Matching a wanted basal-plane lattice thermal conductivity at 300 K within crystals of four elements

Among 10 crystals of four elements, one with a basal-plane lattice thermal conductivity at 300 K of 2.0 W/(m K) (tolerance 0.5 W/(m K)) is sought. Each candidate is calculated separately, PBEsol in the unnamed plane-wave code. From earlier calculations, the transverse speed of sound of each candidate is known:

```
candidate	transverse speed of sound (km/s)
CdPb3Te2Se2 (R3m)	1.6
Mg2Zn2CdSe5 (I-4m2)	2.0
AlGa2In2As5 (R3m)	2.5
GaCuHg2S4 (I-4)	1.9
Sc2GaIn2N5 (R3m)	4.0
AlGa3InSb5 (R3m)	2.2
AlGa2In2Sb5 (I-4m2)	2.2
GaCd2AgSe4 (I-42m)	1.7
MgPb2SeS2 (P-3m1)	2.1
AlIn5Sb3As3 (P3m1)	2.1
```

The choice of candidates follows a trend seen earlier for crystals of four elements. Those with a higher transverse speed of sound mostly have a higher basal-plane lattice thermal conductivity at 300 K.

First candidate: AlGa2In2Sb5, basal-plane lattice thermal conductivity at 300 K 12.4 W/(m K). To bring the value down, GaCd2AgSe4 is chosen for its lower transverse speed of sound (1.7 km/s). Result: 2.4 W/(m K). This crystal matches the target within the tolerance, which ends the search after two runs.